One of 15 films that contain oxygen is wanted whose ionisation energy is 4.354 eV within 0.200 eV. The ionisation energy comes from PBEsol runs in GPAW, one crystal per run. Previous calculations provide the band gap for each candidate, shown in the table.

| candidate | crystal structure | film | band gap (eV) |
|---|---|---|---|
| AgAsO2(001) | C2 | 6.3 Å | 2.215 |
| CaO(001) | – | 14 Å, Ca at the surface | 3.073 |
| Zn2CdO3(100) | Cmc2_1 | 10.1 Å | 0.920 |
| ZrGeO4(100) | I-4m2 | 7.6 Å | 2.784 |
| SiGeN2O(010) | Cm | 8.9 Å | 1.962 |
| MgV2O6(010) | C2/m | 6.9 Å | 2.621 |
| La2O3(10-11) | P-3m1 | 8.9 Å | 1.350 |
| GeO2(100) | P4_2/mnm | 6.6 Å | 2.289 |
| MgZn2O3(001) | Immm | 13.5 Å | 0.893 |
| Y2TeO2(100) | I4/mmm | 3.9 Å | 1.296 |
| MgTiBi2O6(11-20) | R-3 | 8.5 Å | 1.586 |
| NaAgO(110) | half-Heusler | 5.9 Å | 0.400 |
| HfTiO4(100) | P2_1 | 4.9 Å | 2.724 |
| KClO4(001) | Pnma | 7.3 Å | 5.746 |
| ZrTiO4(010) | P2_1/m | 5.4 Å | 3.453 |

Among films that contain oxygen, a larger band gap has mostly gone with a higher ionisation energy in earlier results, and the search uses this.

ZrTiO4(010) comes first and gives 7.359 eV. The result is above the target. We move to a smaller band gap and take Y2TeO2(100) (1.296 eV), which gives 4.491 eV. This crystal matches the target value 4.354 eV, so the search stops after two runs.